### Crystals of space group R-3m that contain boron: locating a target mean nearest-neighbour distance

We seek, among 13 crystals of space group R-3m that contain boron, a crystal whose mean nearest-neighbour distance is 2.275 Å to within 0.030 Å. Each candidate is calculated in turn using MACE-MPA-0 in MACE. The mean atomic mass is already known for each candidate:

| candidate | mean atomic mass (u) |
|---|---|
| Ba2HgB2O6 | 53.90 |
| MoB2 | 39.19 |
| B4C | 11.05 |
| Hf2BC | 94.95 |
| GaB12C2 | 14.90 |
| Al2CuB6 | 20.26 |
| Ca2HgB2O6 | 36.21 |
| B13C2 | 10.97 |
| B6P | 13.69 |
| Sr2HgB2O6 | 44.86 |
| B | 10.81 |
| Pt4B | 158.23 |
| TaWB2 | 96.60 |

In earlier results for crystals of space group R-3m that contain boron, crystals with a higher mean atomic mass mostly have a larger mean nearest-neighbour distance. This rule, which applies to crystals of space group R-3m that contain boron, directs the search.

For MoB2, the first candidate, the calculation gives 1.943 Å.

This is too low, so a crystal with a higher mean atomic mass is tried next: TaWB2, whose mean atomic mass is 96.60 u. It gives 2.255 Å.

The condition is satisfied, and the search is complete after two runs.